The aim is to find the share of Se replaced by S at which In2TeSe (single layer) has a band gap of 1.59 eV, within 0.02 eV. The band gap is calculated with r2SCAN in VASP 6.6.1. All calculations start from structures relaxed with PBEsol. Calculations are available only at 0, 25, 50, 75 and 100 %.

We start at 75 %, which gives 1.33 eV. The value is below the target. Since a single run gives no direction, a second run follows at 25 %, with 1.51 eV. The last two runs, joined by a straight line, point to about 3 %. At 0 %, the nearest available setting, the result is 1.60 eV. The target value 1.59 eV is reached within the tolerance, which ends the search.